For RbBr (rock salt), we look for the biaxial strain in the (110) plane that brings the static permittivity to 5.84, allowing a tolerance of 0.06. Each run is a calculation with PBE in VASP. It is worth stating the constraint explicitly: the only settings available for runs are -1.5, 0, +1.5 and +3 %.

The first calculation is done at +1.5 %. It gives 5.94. We are too high, but one run does not show which direction lowers the value. A second run at 0 % gives 5.66. So the search stops short. The results for 0 % and +1.5 %, which are adjacent settings, bracket the target of 5.84, but neither is close enough. Of the two, +1.5 % comes nearer, at 5.94. Drawing a straight line between them, the target would be reached at about +1.0 %.